Runs with PET-OMAD-S in UPET 0.3.1 are used to find the share of Sb replaced by As at which AlGaIn2Sb4 (Cm) has a lattice parameter c of 7.36 Å, to within 0.03 Å. Calculations are available only at the following settings: 0, 25, 50, 75 and 100 %.

The first setting tried is 50 %, and the value there is 7.47 Å. That exceeds the target, but one point alone does not indicate which way to go. A second run at 75 % gives 7.34 Å. That is close enough to 7.36 Å, and no further runs are made. In total two runs were needed.